Which of 12 crystals that contain titanium has a shear modulus of 77 GPa within 3 GPa? To answer this, candidates were calculated one after another using PET-OMat-S as implemented in UPET 0.3.1.

Earlier calculations provide the formation energy for every candidate. These values are collected in the following table.

```
candidate    structure  formation energy (eV/atom)
HfTi2C3           Immm                      −0.868
TiCrSb           P-62m                      −0.103
Ti4Ni3P8         P-4m2                      −0.806
Ti2TaNi3Ge3       Amm2                      −0.540
TiAl3Ni4         Im-3m                      −0.573
Hf3Ti3N4           R32                      −1.458
ZrHfTiAlN         Pmma                      −0.993
ZrTi2VSi4         Pmmm                      −0.439
Ti4AlCuSe8       F-43m                      −0.990
Ti2NiRuSi2      P2_1/m                      −0.811
TiV3Mo8          P-4m2                       0.274
Y3TiCd5Si6        P31m                      −0.257
```

Previous results for crystals that contain titanium show a general tendency for the shear modulus to be lower when the formation energy is higher, and candidates were chosen with this in mind. For TiAl3Ni4, taken first, the result is 62 GPa. The result is under the target, so we moved to Ti4Ni3P8, a crystal with a lower formation energy (−0.806 eV/atom). Its value is 77 GPa. This crystal meets the requirement, and no further candidates were examined.